Which of the films with (11-20) faces has the wanted ionisation energy

The task is to find which of 12 films with (11-20) faces has an ionisation energy of 8.20 eV, within 0.10 eV. We calculate the ionisation energy for one candidate at a time with HSE06@PBE in GPAW. The crystal structures had been relaxed with PBE before these calculations. For each candidate, the band gap is known from previous calculations:

| candidate | crystal structure | film | band gap (eV) |
|---|---|---|---|
| KBrO3(11-20) | R3m | 12.1 Å | 5.7 |
| Al2GaSb3(11-20) | P3m1 | 8.8 Å | 1.3 |
| LiTaO3(11-20) | R-3 | 10.5 Å | 5.9 |
| Al2TeC(11-20) | R3m | 11.0 Å | 1.3 |
| BeTe(11-20) | wurtzite | 4.0 Å | 3.7 |
| LiHF2(11-20) | R-3m | 6.1 Å | 9.7 |
| K2NaCl3(11-20) | P-3m1 | 4.3 Å | 5.8 |
| KYS2(11-20) | R-3m | 8.1 Å | 3.7 |
| ZnCd2Te3(11-20) | P3m1 | 9.2 Å | 2.1 |
| LaAgO2(11-20) | R-3m | 7.7 Å | 3.9 |
| KNaCl2(11-20) | R-3m | 6.4 Å | 5.4 |
| GaInAsP(11-20) | R3m | 8.3 Å | 1.8 |

Among films with (11-20) faces, a larger band gap mostly goes with a higher ionisation energy, according to earlier results. That helps us decide which candidate to try.

Our first candidate, K2NaCl3(11-20), gives an ionisation energy of 7.17 eV. Too low. We pick LiTaO3(11-20), whose band gap is larger at 5.9 eV, and obtain 8.25 eV. Its value is close enough to 8.20 eV, which makes it the crystal we wanted. The search took two runs.